Locating a required density among crystals that contain phosphorus

Task: search 14 crystals that contain phosphorus for a density of 4.7 g/cm³ within 0.1 g/cm³, running GFN1-xTB in tblite for one candidate at a time. The mean atomic mass of each candidate is already known:

```
candidate      structure  mean atomic mass (u)
In2AsP              Ima2                    84
Al8SbAs2P5           R3m                    40
In4SbP3             Amm2                    84
B12Bi2SbAs3P6         Pm                    45
In5As2P2N            R3m                    80
AlGa4InAs2P4          Cm                    58
In7As2P3N2          Imm2                    77
Ga5As2P3           I-4m2                    59
In7AsP6             Imm2                    76
Al4AsP3             R-3m                    34
Al3GaAs3P           Pmm2                    51
Al3In2P5            Imm2                    47
Al5AsP3N            Imm2                    32
Al8As5P3             R3m                    43
```

Guide: in earlier results for crystals that contain phosphorus, the density is mostly higher where the mean atomic mass is higher.

Candidate 1 is Ga5As2P3, which gives 4.3 g/cm³. The result is below the target, so we move to a higher mean atomic mass and take In7AsP6, at 76 u. Result: 4.7 g/cm³. This crystal meets the tolerance and ends the search.